**Films that contain aluminium: search by minimum direct gap**

Among 12 films that contain aluminium, we look for a minimum direct gap of 0.87 eV, within 0.08 eV. One candidate at a time, PBE calculations in Quantum ESPRESSO give the minimum direct gap. Previous calculations supply the mean nearest-neighbour distance for all candidates. We list them here.

| candidate | crystal structure | film | mean nearest-neighbour distance (Å) |
|---|---|---|---|
| AlBiO3(11-20) | R3c | 10.8 Å | 1.943 |
| Al2GaInP4(010) | Cm | 7.9 Å | 2.377 |
| AlN(110) | zinc blende | 9.3 Å | 1.857 |
| AlGa3Sb2As2(11-20) | P3m1 | 6.3 Å | 2.521 |
| GaAlN2(010) | Pmc2_1 | 11.0 Å | 1.882 |
| AlGaTlP3(010) | Imm2 | 6.0 Å | 2.424 |
| YAl2InN4(11-20) | P3m1 | 5.1 Å | 1.933 |
| AlBN2(11-20) | P3m1 | 4.3 Å | 1.578 |
| TaAlO4(001) | C2/m | 6.2 Å | 1.874 |
| ScAlN2(110) | P4/mmm | 8.7 Å | 2.079 |
| YSc2AlN4(010) | C2/m | 6.4 Å | 2.007 |
| Sc4AlInN6(010) | Cmmm | 6.7 Å | 2.134 |

Earlier results for films that contain aluminium show that those with a larger mean nearest-neighbour distance mostly have a smaller minimum direct gap. We use this to guide the choice.

For AlBN2(11-20), the first candidate, we get 1.97 eV. We need a lower result, so we take AlN(110), with a larger mean nearest-neighbour distance of 1.857 Å. The calculation gives 2.84 eV. AlN(110) moves the result away from the target, which shows the limits of the mean nearest-neighbour distance as a guide. We need a lower result, so we take Al2GaInP4(010), with a larger mean nearest-neighbour distance of 2.377 Å. The calculation gives 1.67 eV. Too high, so we pick AlGa3Sb2As2(11-20), with a larger mean nearest-neighbour distance of 2.521 Å, and get 0.50 eV. From the last two points, a straight line gave about 2.475 Å for the mean nearest-neighbour distance at the target. AlGaTlP3(010), with 2.424 Å, was nearest among those left and gave 0.89 eV. That makes this crystal the one we want, and we stop here.